Among 11 crystals of two elements, we look for a density of 5.78 g/cm³, allowing 0.20 g/cm³. Candidates are calculated one after another with PBE+D3(BJ) in SIESTA 5.4.2. We list the known mean atomic mass for each candidate here.

```
candidate	structure	mean atomic mass (u)
Na2Se3	Cmc2_1	57
Na2S3	Cmc2_1	28
InAs	zinc blende	95
BSb	zinc blende	66
Li3As	P6/mmm	24
NaBr	rock salt	51
MgCl2	R-3m	32
GeO2	P3_221	35
SbBr3	C2/m	90
CdI2	P3m1	122
Li2S	antifluorite	15
```

Earlier results for crystals of two elements show that those with a higher mean atomic mass mostly have a higher density, which guides our choice among them. Na2Se3 comes first, and its density is 3.96 g/cm³. The result is below the target. Next is InAs, with a higher mean atomic mass of 95 u, giving 5.46 g/cm³. Since the value falls short, we try CdI2, whose mean atomic mass is higher at 122 u. It gives 5.78 g/cm³. This crystal fits the search, and no further candidates need to be checked.